Question: at which biaxial strain in the (0001) plane does the density of Ru2B3 (P6_3/mmc) reach 8.397 g/cm³, within 0.010 g/cm³? We answer this with r2SCAN calculations in the unnamed code. Runs are only possible at -1, -0.5, 0, +0.5 and +1 %.

The first run, at 0 %, gives 8.330 g/cm³.

The search stands at a value that is too low. It is known that stretching a crystal usually lowers its density. Following that, the next setting is −1 %. It gives 8.465 g/cm³.

The last two runs suggest, by a straight line, a setting of about −0.50 %. The closest we can use is −0.5 %. It gives 8.397 g/cm³.

That is close enough to 8.397 g/cm³. We stop after three runs.

Below is a record of each run. The first row is the first run made.

| strain (%) | density (g/cm³) |
|---|---|
| 0 | 8.330 |
| −1 | 8.465 |
| −0.5 | 8.397 |